A wanted Grüneisen parameter sought among crystals of space group Cmmm

Which of 9 crystals of space group Cmmm has a Grüneisen parameter of 1.247, within 0.040, is determined with r2SCAN in VASP, the Grüneisen parameter being calculated for one candidate at a time. Earlier calculations give the following values of the Debye temperature for the candidates.

```
candidate  elastic Debye temperature (K)
Si3SnO8                           928.11
NbMo                              360.45
Al3Pd5                            384.30
Al3Pt5                            319.68
VAl                               566.40
Si3GeO8                          1062.79
NbAl                              458.55
Al3Ni5                            526.52
VMo                               400.42
```

It is known from earlier results for crystals of space group Cmmm that the Grüneisen parameter is mostly smaller when the Debye temperature is higher. The search is directed accordingly.

Al3Pt5 is calculated first and yields 2.671. Since the target has been exceeded, Si3GeO8 is chosen for its higher Debye temperature of 1062.79 K, and it gives 1.235. This crystal is therefore the one sought, and the search is ended.